# Finding the pressure that gives CsO2 (I4/mmm) the wanted minimum optical phonon frequency

The task here is to find the pressure at which CsO2 (I4/mmm) has a minimum optical phonon frequency of 182.24 cm⁻¹, allowing 3.00 cm⁻¹ either way. The calculations use r2SCAN in VASP. For this question, I am limited to 0, 2, 4 and 6 GPa.

I begin at 0 GPa, which gives 135.47 cm⁻¹. My first run used a setting at the end of the range, and its value came out too low. Only settings on one side remain, so I try 2 GPa next, which gives 161.32 cm⁻¹.

From the last two runs, a straight line suggests about 3.6 GPa. I take 4 GPa, the nearest available setting, which gives 181.28 cm⁻¹. That meets the tolerance, and the search is complete.